## Screening crystals that contain ruthenium for a specified Fermi velocity

Which of 13 crystals that contain ruthenium has a Fermi velocity of 6.10 ×10⁵ m/s, within 0.20 ×10⁵ m/s? To find out, the Fermi velocity was calculated for one candidate after another with PBE in PySCF 2.15.1. The geometries come from an earlier relaxation with PBEsol. The following table lists the known mean atomic mass of each candidate.

```
candidate   structure  mean atomic mass (u)
PtRu3      Cu3Au type                124.57
FeCoRuSi        F-43m                 60.98
AlRu        CsCl type                 64.03
MnCoRuSi        F-43m                 60.76
RuSi        rock salt                 64.58
RuMo          WC type                 98.51
IrRu           P4/mmm                146.64
Ti2AlRu        P4/mmm                 55.95
CuRu3          P4/mmm                 91.69
AgRu3          P4/mmm                102.77
NiRu        CsCl type                 79.88
HgRu2Si        P4/mmm                107.70
TiAlNiRu         P4mm                 58.65
```

In earlier results for crystals that contain ruthenium, the mean atomic mass and the Fermi velocity mostly rise together, with a higher mean atomic mass going with a higher Fermi velocity, and this guided the choice. The calculation for FeCoRuSi, the first candidate, gives 3.59 ×10⁵ m/s. Since the result is too low, I moved to HgRu2Si, whose mean atomic mass is higher at 107.70 u, and this gives 3.18 ×10⁵ m/s. Contrary to the rule of thumb, HgRu2Si is further from the target, so other factors besides the mean atomic mass must play a part. The search continues. Since the result is too low, I moved to IrRu, whose mean atomic mass is higher at 146.64 u, and this gives 7.01 ×10⁵ m/s. Since the result is too high, I moved to PtRu3, whose mean atomic mass is lower at 124.57 u, and this gives 6.18 ×10⁵ m/s. Since this is within the tolerance, the search ended here with the crystal that was being looked for, having needed four runs.